The aim is to find, among 12 crystals of two elements, one with a band gap of 6.559 eV, within 0.300 eV. We calculate the band gap for one candidate at a time with HSE12 in the unnamed code. These calculations start from structures that were relaxed with r2SCAN beforehand. The table below gives the known mean atomic mass of each candidate.

| candidate | mean atomic mass (u) |
|---|---|
| ZrO2 (P2_1/c) | 41.1 |
| Cr2Al (I4/mmm) | 43.7 |
| Pt2Ge (I4/mmm) | 154.3 |
| CaO2 (I4/mmm) | 24.0 |
| Pt2Sn (I4/mmm) | 169.6 |
| SnO2 (Pbcn) | 50.2 |
| AlN (rock salt) | 20.5 |
| AlN (wurtzite) | 20.5 |
| AlN (R3m) | 20.5 |
| AlN (NiAs type) | 20.5 |
| Al2Ru (Fddd) | 51.7 |
| Sc6O (P-31m) | 40.8 |

Since earlier results for crystals of two elements show a higher mean atomic mass mostly going with a smaller band gap, the search follows that pattern when choosing candidates. A first calculation for Al2Ru gives a band gap of 0.805 eV. Since that is too low, we pick AlN (rock salt), whose mean atomic mass is lower at 20.5 u. Its result is 6.536 eV. This crystal is the one we were after, and the search ends.